At which strain along [100] under uniaxial stress does NbMoSi2Ge2 (F222) reach a density of 7.32 g/cm³, within 0.01 g/cm³? This is determined by calculations with r2SCAN in GPAW. The permitted settings are -2.25, -1.5, -0.75 and 0 %. No other values can be requested.

The search starts at -0.75 %, which gives 7.26 g/cm³. -1.5 % is chosen next. The value so far is too low, and stretching a crystal usually lowers its density. The run with -1.5 % gives 7.29 g/cm³.

From the last two points, a straight line predicts the target at about -2.25 %. Running at -2.25 %, the nearest available value, gives 7.32 g/cm³. With 7.32 g/cm³ at -2.25 %, the target of 7.32 g/cm³ is met after three runs.

Each run is given below, in the sequence in which it was carried out.

| strain (%) | density (g/cm³) |
|---|---|
| -0.75 | 7.26 |
| -1.5 | 7.29 |
| -2.25 | 7.32 |